At which pressure does the lattice parameter c of TiSi2GeO8 (P-1) come to 5.057 Å, within 0.005 Å? The following runs with PBEsol in VASP settle this. Only the settings 0, 4, 8, 12 and 16 GPa can be used for runs.

At 0 GPa, the first calculation gives 5.164 Å. So far the result is too high, and pressure usually shortens the lattice parameters. The search therefore moves to 8 GPa, on the side that corrects this, and obtains 5.108 Å. Fitting a straight line to the last two runs places the target at about 15.3 GPa. We take 16 GPa, the nearest available setting, which yields 5.056 Å. That is close enough to 5.057 Å to fall within the tolerance, and the search stops after three runs.